Finding a crystal with a given band gap among crystals of space group P6_3mc

It was to be found which of 9 crystals of space group P6_3mc reaches a band gap of 1.18 eV, within 0.07 eV. For this, the candidates were calculated one at a time with WC, using SIESTA 5.4.2.

Earlier calculations have already provided the formation energy of every candidate. These values are listed here:

\begin{tabular}{lr}
\hline
candidate & formation energy (eV/atom) \\
\hline
TiSiC2 & -0.113 \\
ZnHgS2 & -0.527 \\
ZrSiC2 & -0.015 \\
ZrAlWC & -0.448 \\
TiAlWC & -0.537 \\
CdS & -0.642 \\
NbAlWC & -0.338 \\
Zn3SeS2 & -0.729 \\
AlGa2N3 & -1.068 \\
\hline
\end{tabular}

The candidates were chosen with the help of earlier results for crystals of space group P6_3mc, in which a higher formation energy mostly goes together with a smaller band gap.

1. The first calculation was done for Zn3SeS2 and gave a band gap of 1.70 eV.
2. Too high a result was obtained, and the next candidate, TiAlWC, was picked for its higher formation energy of -0.537 eV/atom. Its result is 0.00 eV.
3. From a straight line through the last two results, a formation energy of about -0.670 eV/atom would be needed. CdS, with -0.642 eV/atom, is the closest of those left and gave 1.20 eV.

The target of 1.18 eV is met within the tolerance, so this crystal is the one that was sought.